# Screening crystals that contain gallium for a target formation energy

Which of 13 crystals that contain gallium has a formation energy of -0.876 eV/atom, within 0.070 eV/atom? Calculations in SIESTA with PBE answer this, one candidate after another.

The following table lists the volume per atom of the candidates. Each value is taken from earlier calculations.

| candidate | volume per atom (Å³) |
|---|---|
| AlGaSbP (Pmm2) | 25.555 |
| Al3Ga3In2N8 (Cm) | 12.489 |
| Al3GaAs2N2 (Fmm2) | 16.566 |
| Al4Ga2InAs6P (Cm) | 24.237 |
| GaAlAs2 (P3m1) | 24.073 |
| GaInAsN (Cm) | 19.773 |
| GaInP2 (R-3m) | 19.574 |
| Sc2GaInSe6 (P-3m1) | 26.735 |
| ScGaCu2O4 (P-3m1) | 12.302 |
| Al3Ga3PN5 (P3m1) | 12.605 |
| AlGaO3 (R32) | 9.540 |
| AlGa5P6 (Cm) | 21.294 |
| ScGaN2 (C2/m) | 10.813 |

For crystals that contain gallium, earlier results link volume per atom and formation energy. When the volume per atom is larger, the formation energy is mostly higher as well. This guides the search.

The first candidate is AlGaSbP. Its formation energy comes out at -0.279 eV/atom. The result is too high. The search moves to a smaller volume per atom. The next candidate is GaInAsN, at 19.773 Å³. It yields 0.013 eV/atom. The result for GaInAsN is further from the target than before. This runs against the rule of thumb. Other factors besides the volume per atom play a part. The search continues. Since the result is too high, the next candidate has a smaller volume per atom. It is ScGaCu2O4, whose volume per atom is 12.302 Å³. The calculation gives -1.835 eV/atom. A linear estimate suggests a volume per atom of about 16.179 Å³. No remaining candidate is closer to this than Al3GaAs2N2, at 16.566 Å³. The calculation gives -0.535 eV/atom. This is above the target. A smaller volume per atom should help. Al3Ga3PN5 has a volume per atom of 12.605 Å³, and its result is -0.857 eV/atom. This crystal meets the target within the tolerance. No further candidates are needed.